Finding the biaxial strain in the (001) plane that gives InP (zinc blende) a chosen maximum zone-centre phonon frequency without LO shift

This part searches for a value of the biaxial strain in the (001) plane that brings the maximum zone-centre phonon frequency without LO shift of InP (zinc blende) to 335 cm⁻¹. Results within 1 cm⁻¹ count as a match. The method is SevenNet-l3i5+D3(BJ), and the program is SevenNet. The calculations can only be done at -1.2, 0, +1.2 and +2.4 %.

I started at 0 %. This gives 338 cm⁻¹. The result is above the target. With only one run, the direction is not yet known. A second run at +2.4 % gives 331 cm⁻¹.

The last two runs define a straight line. This line reaches the target at roughly +1.0 %. The run at the nearest setting, +1.2 %, gives 335 cm⁻¹. This result is within the tolerance of the target. The search ends here.